Here the task is to find, among 10 crystals of space group P6_322, a crystal with a formation energy of -1.493 eV/atom, within 0.060 eV/atom. The formation energy is calculated in VASP 6.6.1 with PBEsol, candidate by candidate. For each candidate the volume per atom is already known from earlier work of this kind and appears in the table that follows.

| candidate | volume per atom (Å³) |
|---|---|
| BaFe2O4 | 15.4 |
| Pt3N | 13.4 |
| NbAl5 | 16.0 |
| TaAl5 | 16.0 |
| Ni3N | 9.5 |
| SnO2 | 24.0 |
| Zr3O | 17.4 |
| BaFe2S4 | 24.2 |
| BaFe2Se4 | 28.4 |
| Al5W | 15.2 |

Since earlier results for crystals of space group P6_322 mostly pair a larger volume per atom with a lower formation energy, the candidates are chosen accordingly. The first candidate is Ni3N, whose formation energy comes out as -0.071 eV/atom. Since the value is too high, Zr3O is chosen next for its larger volume per atom of 17.4 Å³. It yields -1.491 eV/atom. The result agrees with -1.493 eV/atom within the tolerance, which identifies this crystal as the one sought.